**The share of Se replaced by Te at which Se (P3_121) has the wanted band gap**

I looked for the share of Se replaced by Te at which the band gap of Se (P3_121) hits 0.55 eV (tolerance 0.04 eV), using r2SCAN+rVV10 in VASP. Geometries come from an earlier relaxation with r2SCAN+D3(BJ). Runs are only available at 0, 33.3, 66.7, 83.3 and 100 %.

At 0 % the result is 1.10 eV.

The value from the first run, at the edge of the available settings, is too high. That leaves one direction only, and 66.7 % gives 0.52 eV.

That is within the tolerance, so the search stops here.